## Search over pressure for a target density in BiClO (P4/nmm)

This search aimed to find the pressure that brings the density of BiClO (P4/nmm) to 8.388 g/cm³, within 0.040 g/cm³. All runs used PBE+D3(BJ) in VASP 6.6.1. Runs were only possible at 0, 2, 4, 6 and 8 GPa.

We started at 0 GPa, which gave 7.731 g/cm³. Because pressure raises the density and the last result was too low, the next setting followed directly: 4 GPa. Its run gave 8.186 g/cm³. A linear estimate from the last two runs gave about 5.8 GPa. At 6 GPa, the nearest available setting, the result was 8.362 g/cm³. That result met the target of 8.388 g/cm³, and no further runs were made.